Question: at which shear strain between [0001] and [1-100] does the band gap of InSb (wurtzite) reach 0.575 eV, within 0.005 eV? Calculations with HSE12 in VASP are used to find out. We can set up runs at 0, +1.5, +3 and +4.5 % and at no other setting.

Run 1, at 0 %, yields 0.626 eV.
Too high on the first run, which already used an extreme setting. The remaining choices all lie on one side. Trying +1.5 %: 0.609 eV.
The last two runs, joined by a straight line, put the target near +4.5 %. Next is +4.5 %, the nearest available, with 0.535 eV.
Drawing a straight line through the two latest results points to roughly +2.9 %. At +3 %, the nearest setting, the value is 0.576 eV.
Close enough to 0.575 eV. Stopped after four runs.